# Finding the pressure that gives RbZr2InO6 (I-42m) a chosen band gap

The aim here is to find the pressure at which RbZr2InO6 (I-42m) has a band gap of 1.83 eV, within 0.01 eV. The band gap was calculated with PBE in VASP. Only the settings 0, 2, 4 and 6 GPa are accessible in these calculations.

Starting at 0 GPa, we obtain 1.67 eV.

Because the first run was made at an extreme setting and its value came out too low, the search can move in one direction only. With 2 GPa, the result is 1.72 eV.

Fitting a straight line to the last two points gives an estimate of about 6.4 GPa. The next run is at the nearest available setting, 6 GPa, and gives 1.84 eV.

With this, the target of 1.83 eV is met within the tolerance, and the search is finished after three runs.